## Finding a crystal with a set minimum direct gap among crystals of three elements

Among 14 crystals of three elements, one with a minimum direct gap of 3.82 eV is sought. The tolerance is 0.20 eV. Candidates are calculated one after another with r2SCAN in VASP 6.6.1. For each candidate, the volume per atom is already known from previous calculations. The table collects these values.

```
candidate,structure,volume per atom (Å³)
AlBN2,R3m,8.2
WTeO6,Cmmm,14.6
BaCu2O2,I4_1/amd,16.5
MgZn2Se3,P-3m1,19.4
Au3PS3,R3c,21.7
Hf3SnO8,P2/m,12.3
Sr2TeS,R-3m,32.4
BaGe6N8,Imm2,13.9
LuAlO3,Imma,9.9
Zr4HfO10,R-3m,10.9
Mg5Se2S3,I-4m2,24.0
Sc5InN6,P4/mmm,11.7
ZrHfO4,Cmmm,12.6
ThNiSn,half-Heusler,23.5
```

Within crystals of three elements, the minimum direct gap is mostly smaller where the volume per atom is larger. This rule from earlier results directs the search.

Candidate 1 is ThNiSn, with a minimum direct gap of 0.52 eV.

Too low a value calls for a smaller volume per atom. The next candidate is LuAlO3, at 9.9 Å³. The result is 5.18 eV.

By a straight line through the last two points, the target lies near a volume per atom of 13.9 Å³. Of the candidates left, BaGe6N8 is closest, with 13.9 Å³. It yields 3.73 eV.

The result matches the target of 3.82 eV within the tolerance. The search ends with this crystal.